Our task is to find, among 14 crystals that contain ruthenium, a crystal with a density of states near the Fermi level of 0.489 states/eV per atom, within 0.020 states/eV per atom. Each candidate is calculated in turn with SCAN, using VASP. All crystal structures had first been relaxed with PBEsol, and the calculations were then carried out on those structures.

For each candidate the mean atomic mass is already known, as the following table shows.

\begin{tabular}{lrr}
\hline
candidate & structure & mean atomic mass (u) \\
\hline
CoRuSi4 & R-3m & 45.4 \\
Ba2ZrRuO6 & Fm-3m & 56.3 \\
RuPbS4 & Cmmm & 72.8 \\
Nb2RuWC4 & Pmm2 & 64.8 \\
Ti2RuBiO6 & R3 & 50.2 \\
IrRuGe & P6\_3/mmc & 122.0 \\
SrRu2PbO6 & Amm2 & 59.3 \\
Hf2VRu3Si3 & Amm2 & 88.4 \\
IrRuSi4 & R-3m & 67.6 \\
CoRu3Si2Ge2 & Pm & 70.4 \\
TaAlNiRu & P4mm & 91.9 \\
Al6CoNiRu & P3m1 & 42.3 \\
NbRu & CsCl type & 97.0 \\
Ta2VRu3Si3 & Amm2 & 88.9 \\
\hline
\end{tabular}

For crystals that contain ruthenium, earlier results suggest that the mean atomic mass and the density of states near the Fermi level tend to rise together: a higher mean atomic mass mostly comes with a higher density of states near the Fermi level. This helps us choose among the candidates.

1. Our first choice is NbRu, for which we obtain 1.395 states/eV per atom.
2. This is too high, so a crystal with a lower mean atomic mass is chosen next: Al6CoNiRu, with a mean atomic mass of 42.3 u. It gives 0.486 states/eV per atom.

That falls within the tolerance, so the search ends here with this crystal after two runs.